Target: mean nearest-neighbour distance of 2.6800 Å, within 0.0500 Å, among 14 crystals of four elements. Method SevenNet-0, program SevenNet 0.13.0, one candidate per run. For every candidate the mean atomic mass is known beforehand. It is given below.

```
candidate    structure  mean atomic mass (u)
MgCd2NiO4         P3m1                 46.48
Sr2ZrSnO6       P4/mmm                 48.12
Cs2AgSbCl6       Fm-3m                 70.81
NbCuWO6             R3                 48.48
CaCdS2O8          Amm2                 28.72
ZnAgPO4            I-4                 38.32
Ba2TlReO6        Fm-3m                 76.12
SiGeSnO6            Cc                 35.05
K2TaSbO6        P4/mmm                 47.69
TiIr2RuO8         Cmm2                 55.11
Na4AuPd3Pb4       C222                119.75
Mg6SbPN2        P4/mmm                 32.66
GaInSbAs            Pm                 95.31
Al2Ga4Sb3P3      P-4m2                 65.92
```

Earlier results for crystals of four elements show that those with a higher mean atomic mass mostly have a larger mean nearest-neighbour distance. This trend, which holds for crystals of four elements, was used to guide the choice.

The first candidate is TiIr2RuO8. Its mean nearest-neighbour distance comes out as 1.9746 Å.

To raise the value, GaInSbAs is calculated (mean atomic mass 95.31 u, higher): 2.6184 Å.

Too low. Next is Na4AuPd3Pb4, whose mean atomic mass is higher (119.75 u). Result: 2.9250 Å.

Closest result so far: 2.6184 Å, for GaInSbAs. By the guiding rule and the computed values, the wanted mean atomic mass should fall between 95.31 u and 119.75 u. No untried candidate is found there, so the search toward 2.6800 Å is closed after three runs.